Task: find the biaxial strain in the (110) plane at which the volume per atom of Ni3Ag3Sn2 (P-4m2) reaches 15.81 Å³, within 0.01 Å³. Each trial is a PET-OMat-S calculation in UPET. Keep in mind that calculations are possible at -3, -2, -1 and 0 % only.

The first run, at 0 %, gives 15.85 Å³. So far the result is too high, and it is known that stretching a crystal usually gives it more volume. The search therefore continues with −2 % and obtains 15.78 Å³. Next, a linear estimate from the last two runs gives about −1.1 %, so the run is made at −1 %. It gives 15.81 Å³. This result lies within the tolerance, and the search ends here.